Calculations at the PBE level with Quantum ESPRESSO were used to find the pressure for which the density of Zn2GaSi (Heusler) equals 6.232 g/cm³ to within 0.040 g/cm³. The available settings are restricted to 0, 4, 8 and 12 GPa.

A first run at 0 GPa gave 5.657 g/cm³. The value obtained so far was too low. Since pressure raises the density, the search moved to 4 GPa, which gave 5.979 g/cm³. A linear estimate based on the last two results places the target near 7.1 GPa. The closest available setting is 8 GPa, at which 6.250 g/cm³ was obtained. The deviation from the target of 6.232 g/cm³ is smaller than the tolerance, and the search was stopped at this point.